This part of the report searches for the strain along [0001] under uniaxial stress that gives LaYO3 (P3m1) a volume per atom of 15.33 Å³, within 0.01 Å³, based on calculations with MACE-MPA-0 in MACE 0.3.16. Only the settings -2, -1, 0, +1 and +2 % were available for the runs.

At 0 %, the first calculation gives 15.18 Å³.

It is known that stretching a crystal usually gives it more volume. As the current value was too low, this pointed towards +1 %, and that run returned 15.25 Å³.

A straight line through the last two runs reaches the target at about +2.1 %, so the next run was made at the nearest available setting, +2 %, which gives 15.33 Å³.

This is close enough to the target of 15.33 Å³, so the search ended after three runs.